**Searching crystals of space group Cmce for a wanted density**

The task is to pick, from 12 crystals of space group Cmce, one with a density of 2.2 g/cm³, allowing 0.4 g/cm³ either way. The density of each candidate is calculated with PBEsol in VASP, one at a time.

The mean atomic mass is already known for every candidate and is listed in the table below.

| candidate | mean atomic mass (u) |
|---|---|
| In | 115 |
| F | 19 |
| Sr | 88 |
| Os | 190 |
| Te | 128 |
| Al | 27 |
| Rh | 103 |
| V | 51 |
| Mg | 24 |
| Cr | 52 |
| Ni | 59 |
| Mn | 55 |

Our choice was guided by earlier results for crystals of space group Cmce, which show that those with a higher mean atomic mass mostly also have a higher density. The calculation for Os, the first candidate, gives 21.1 g/cm³. Since we are above the target, we look for a lower mean atomic mass. For F it is 19 u, and the result is 2.1 g/cm³. That matches the target of 2.2 g/cm³, and so this crystal is the one sought. The search took two runs in total.